The minimum direct gap of SnO2 (P4_2/mnm) should come to 2.26 eV, within 0.05 eV. The biaxial strain in the (110) plane that achieves this is sought with HSEsol in VASP 6.6.1. The crystal structures were relaxed beforehand with PBEsol. The available settings are -1.2, 0, +1.2 and +2.4 %, and nothing in between can be run.

Starting at 0 % yields 2.67 eV.

Above target. A second run at +2.4 % is needed to see the direction, and it gives 2.16 eV.

Results at 0 % and +2.4 % bracket the target. The next run is at +1.2 %, in between, giving 2.41 eV.

With +1.2 % and +2.4 % adjacent and the target of 2.26 eV between their results, the search can go no further. Each misses the tolerance. The closer one is +2.4 %, giving 2.16 eV. A line through both results meets the target at about +1.9 %.